In this part we want to find the biaxial strain in the (001) plane at which the volume per atom of NaF (rock salt) reaches 11.751 Å³, within 0.030 Å³. To answer this we ran calculations with PBEsol+D3(BJ) in GPAW. The runs were limited to -1.6, -0.8, 0, +0.8 and +1.6 %, so no other settings were available to us.

The first run, at 0 %, gives 11.917 Å³. Our current value is too high. From physics we expect that stretching a crystal usually gives it more volume. Following that, we chose -0.8 %, and it gave 11.759 Å³. That is within the tolerance, so the search stops here.